Matching a target volume per atom in AgW4 (Fmmm) by varying the biaxial strain in the (001) plane

We want to find the biaxial strain in the (001) plane at which AgW4 (Fmmm) has a volume per atom of 16.90 Å³, allowing a tolerance of 0.04 Å³. The calculations use EAM in LAMMPS 22 Jul 2025. We were able to run the calculations at -1.2, 0, +1.2 and +2.4 %, and at no other settings.

The first run, at 0 %, gives 16.42 Å³. Because stretching a crystal usually gives it more volume, a result that is too low tells us which side of the range to try next. We therefore choose +1.2 % and obtain 16.67 Å³. Drawing a straight line through the two most recent points gives roughly +2.3 % for the target. The closest setting we can use is +2.4 %, and it yields 16.90 Å³. This lies within the tolerance, which completes the search.

The runs are gathered below in the order they were performed.

```json
[
  {"strain (%)": 0, "volume per atom (Å³)": 16.42},
  {"strain (%)": 1.2, "volume per atom (Å³)": 16.67},
  {"strain (%)": 2.4, "volume per atom (Å³)": 16.90}
]
```